This entry documents a search among 12 crystals that contain zirconium for a shear modulus of 90 GPa (tolerance 4 GPa), evaluating candidates individually with PET-MAD-S 1.6 in UPET 0.3.1.

Values of formation energy from earlier calculations are available for all candidates and are shown here.

| candidate | formation energy (eV/atom) |
|---|---|
| ZrTi2Ta2N5 (R3m) | -1.5811 |
| ZrHfN2 (Fdd2) | -1.9501 |
| ZrC (rock salt) | -1.0530 |
| ZrV3Si4 (Pm) | -0.5125 |
| Zr3InN4 (Pm-3m) | -1.3857 |
| ZrTi2Cd2Sn2 (Fmmm) | -0.1943 |
| ZrNb3Si4 (Pm) | -0.7418 |
| ZrHfN2 (P4/mmm) | -1.9446 |
| Zr6CN5 (P-3m1) | -1.8459 |
| ZrTa3Si4 (Pm) | -0.6036 |
| ZrTiN2 (P4/mmm) | -1.9086 |
| ZrHfSi2 (P4/mmm) | -0.6505 |

The choice of candidate is guided by earlier results for crystals that contain zirconium: where the formation energy is higher, the shear modulus is mostly lower. For ZrHfN2 (Fdd2), the first crystal calculated, the shear modulus is 172 GPa. As the result exceeds the target, the next candidate should have a higher formation energy. ZrV3Si4, with -0.5125 eV/atom, yields 104 GPa. A linear estimate from the last two results places the target near a formation energy of -0.2165 eV/atom. The closest remaining candidate is ZrTi2Cd2Sn2, at -0.1943 eV/atom, which yields 47 GPa. The search ended without a match. Taken together, the results so far and the search rule place the wanted crystal at a formation energy between -0.5125 eV/atom and -0.1943 eV/atom, but none of the untried candidates falls in that range. The closest result was that of ZrV3Si4, at 104 GPa.